How the isotropic strain is chosen to give K2Te (antifluorite) a wanted band gap

At which isotropic strain does the band gap of K2Te (antifluorite) come to 2.30 eV, within 0.01 eV? This is found out here by a series of calculations with PBEsol, carried out in the unnamed plane-wave code. Runs are restricted to a fixed set of settings, namely -3, -2.5, -2, -1, -0.5, 0, +1, +2, +2.5 and +3 %.

To begin with, a calculation is made at 0 %. It gives 2.16 eV. The result is too low, but with only one run it is not known which way the setting should be changed. A second run is therefore made at +3 %, and 1.97 eV is obtained.

By a linear estimate through the last two points, about −2.21 % would be needed. The run is therefore made at −2 %, the nearest available setting, and gives 2.30 eV. The difference from the target, 2.30 eV, is now within the tolerance, so the search can be ended.